The aim was to find the pressure for which the lattice parameter c of RePbSe2S2 (P3m1) equals 11.081 Å within 0.030 Å. All runs used rev-vdW-DF2 in VASP. Calculations are available only at the following settings: 0, 1.5, 3 and 6 GPa.

An initial calculation at 0 GPa yields 11.647 Å. It is known that pressure usually shortens the lattice parameters. As the value so far was too high, the search moved to 3 GPa, where the result was 11.226 Å.

The direction was correct but the step too small, and a further run at 6 GPa yields 11.079 Å. This lies within the tolerance of the target value, and the search therefore stops here. The exact target of 11.081 Å corresponds, by interpolation between the runs, to about 5.96 GPa.

The table below summarizes all runs described above, in chronological order.

```
pressure (GPa)   c (Å)
0               11.647
3               11.226
6               11.079
```